**Finding the biaxial strain in the (001) plane that gives Li2TiSiO5 (P4/nmm) the effective electron mass we want**

Our task is to find the biaxial strain in the (001) plane at which Li2TiSiO5 (P4/nmm) has an effective electron mass of 2.248 mₑ, within 0.009 mₑ. We shall do this by running r2SCAN calculations in VASP. Only the following settings are available for the runs: -0.75, 0, +0.75 and +1.5 %.

Our first calculation is at 0 %. The result is 2.304 mₑ. That is too high, and a single run cannot tell us which way to go, so we make a second run at +0.75 %. It gives 2.363 mₑ. The last two runs define a straight line, which crosses the target near -0.71 %. The closest setting on offer is -0.75 %. It gives 2.251 mₑ. That falls within the tolerance, and the search is complete.

The table below lists every run described above, in the order in which they were carried out.

| strain (%) | electron mass (mₑ) |
|---|---|
| 0 | 2.304 |
| 0.75 | 2.363 |
| -0.75 | 2.251 |